# Locating a specified maximum zone-centre phonon frequency without LO shift among crystals of three elements

Among 9 crystals of three elements, one with a maximum zone-centre phonon frequency without LO shift of 123.01 cm⁻¹, within 20.00 cm⁻¹, is sought. Calculations use PET-MAD-S 1.6 in UPET, one candidate per run.

Candidate volumes per atom from earlier calculations are tabulated below.

```
candidate         volume per atom (Å³)
Si10Ge5C (P1)                     19.4
W2MoN3 (P-62m)                    10.1
SrHg2As2 (R-3m)                   28.5
CaPb2Sb2 (P-3m1)                  34.0
NbIrRu2 (P4/mmm)                  14.6
InAu4Bi (R3)                      20.9
MgCdS2 (R3m)                      24.0
B5PN4 (R3m)                        6.8
Sc4GaN5 (I4/m)                    11.0
```

For crystals of three elements, earlier results show that those with a larger volume per atom mostly have a lower maximum zone-centre phonon frequency without LO shift. The next candidate is chosen on this basis.

The first candidate is MgCdS2, with a maximum zone-centre phonon frequency without LO shift of 343.65 cm⁻¹. The last value is too high. Moving to a larger volume per atom, the next candidate is SrHg2As2, with 28.5 Å³. It gives 157.97 cm⁻¹. The result is above the target, so the next candidate has a larger volume per atom: CaPb2Sb2, at 34.0 Å³. It gives 119.50 cm⁻¹. Result accepted: CaPb2Sb2, with 119.50 cm⁻¹. This meets the target of 123.01 cm⁻¹ after three runs.